# Identification of a crystal of prescribed volume per atom among crystals that contain platinum

A volume per atom of 13.2 Å³, to within 0.2 Å³, is sought among 11 crystals that contain platinum. One candidate at a time is calculated with PBEsol in VASP. For each candidate, the mean atomic mass is available in advance, as shown below.

<table>
<tr><th>candidate</th><th>structure</th><th>mean atomic mass (u)</th></tr>
<tr><td>Zn5Ni4Pt</td><td>C2/m</td><td>76</td></tr>
<tr><td>PdPtGe</td><td>P-62m</td><td>125</td></tr>
<tr><td>Pt4As7N</td><td>R3</td><td>110</td></tr>
<tr><td>LiGaAuPt</td><td>F-43m</td><td>117</td></tr>
<tr><td>Mn6NiPt</td><td>P4/mmm</td><td>73</td></tr>
<tr><td>La2Pt3Ru3B4</td><td>P6/mmm</td><td>101</td></tr>
<tr><td>Al4Co2NiPt</td><td>P4/mmm</td><td>60</td></tr>
<tr><td>CoCu2Pt3</td><td>P3m1</td><td>129</td></tr>
<tr><td>Li4AlAgPt2</td><td>R-3m</td><td>69</td></tr>
<tr><td>Pt4Si3Ge</td><td>Cmc2_1</td><td>117</td></tr>
<tr><td>AlGa7Pt4</td><td>Amm2</td><td>108</td></tr>
</table>

Earlier results for crystals that contain platinum show that a higher mean atomic mass mostly goes with a larger volume per atom. This is used to guide the choice of candidates.

The search is begun with AlGa7Pt4, for which 17.2 Å³ is obtained. The value exceeds the target. Next, Al4Co2NiPt is chosen for its lower mean atomic mass (60 u), and 12.1 Å³ is obtained. A straight line through the last two results puts the target at a mean atomic mass of about 70 u. Of the candidates left, Li4AlAgPt2 comes nearest, at 69 u. It gives 13.1 Å³. The search is ended here, since this crystal is the one sought. It was found after three runs.